Among 13 crystals of four elements, we search for one with an effective electron mass of 0.602 mₑ within 0.020 mₑ, calculating each candidate separately with mBJ in VASP 6.6.1. Structural relaxation was not part of these runs: it had been done before with PBEsol.

Here are the candidates together with their band gap, taken from earlier calculations.

| candidate | band gap (eV) |
|---|---|
| KSn2BiO6 (P4/mmm) | 3.02 |
| YAl2InN4 (P3m1) | 2.39 |
| SrHf2PbO6 (P4_2/mcm) | 4.37 |
| AlGaIn2Te6 (P1) | 1.15 |
| Mg2Al3GaO8 (Cm) | 5.53 |
| Na2TaNbO6 (R3m) | 3.40 |
| Cd2SeSO8 (Amm2) | 5.05 |
| GaIn3Sb3As (Cm) | 0.38 |
| Al5GaSbAs5 (Pm) | 1.51 |
| Al2BAsP2 (I-4m2) | 1.39 |
| Zr2GeSnO8 (I-42m) | 3.89 |
| MgZn2Se2S (I-4m2) | 3.41 |
| ScZnInO4 (R3m) | 3.40 |

To guide the choice, we use a trend from earlier results for crystals of four elements: those with a larger band gap mostly have a larger effective electron mass.

A first calculation on GaIn3Sb3As returns 0.033 mₑ. As the value falls short of the target, the next candidate should have a larger band gap. This is SrHf2PbO6, at 4.37 eV, which gives 0.722 mₑ. Next, a linear estimate gives a band gap of about 3.68 eV, and Zr2GeSnO8, with 3.89 eV, is the closest candidate left. It gives 0.592 mₑ. Here we have found the crystal in question, and no further run is needed.